The question is at which biaxial strain in the (001) plane the maximum atomic spin moment of FeGe2 (I4/mcm) reaches 1.414 μB, to within 0.010 μB. We answer it by calculation with PBE in VASP 6.6.1. The geometry of each crystal comes from an earlier relaxation with PBEsol. We should keep in mind that runs can only be made at the following settings: -2, -1, 0, +1 and +2 %.

We begin at +1 % and obtain 1.355 μB.

That is too low, and from one run we cannot tell which way to go. So we try -1 % as well, which gives 1.250 μB.

From a linear estimate based on the last two runs, the target should lie near +2.1 %. The run at +2 %, as close as the settings allow, gives 1.410 μB.

With this the target of 1.414 μB is reached within the tolerance, and the search ends after three runs.